Aim: find the pressure at which Na2NbCuO4 (P-6m2) has a density of 4.219 g/cm³ (tolerance 0.020 g/cm³). Method: MACE-MPA-0, run in MACE. Calculations are limited to the settings 0, 1.5, 3 and 6 GPa.

First run at 0 GPa: 4.017 g/cm³. The result is too low, and pressure raises the density. Moved to 1.5 GPa accordingly, which gives 4.114 g/cm³.

The last two runs, joined by a straight line, meet the target at roughly 3.1 GPa. Using 3 GPa, the nearest available, gives 4.222 g/cm³. That meets the target of 4.219 g/cm³ within tolerance. No further runs needed.